## Finding the thickness of a film with (110) faces that gives ZnO (zinc blende) a chosen minimum direct gap

The question is which thickness of a film with (110) faces gives ZnO (zinc blende) a minimum direct gap of 1.36 eV, with a tolerance of 0.02 eV. Runs with PBE in Quantum ESPRESSO settle it. Our calculations admit no settings other than 4.9, 6.5, 8.2 and 9.8 Å.

We start the search at 8.2 Å, which gives 1.26 eV. Too low a value and only one run leave the direction open. A second calculation at 9.8 Å returns 1.17 eV. The last step goes the wrong way, so we turn to 6.5 Å, on the other side. It gives 1.37 eV. This meets the target 1.36 eV within the tolerance and ends the search after three runs.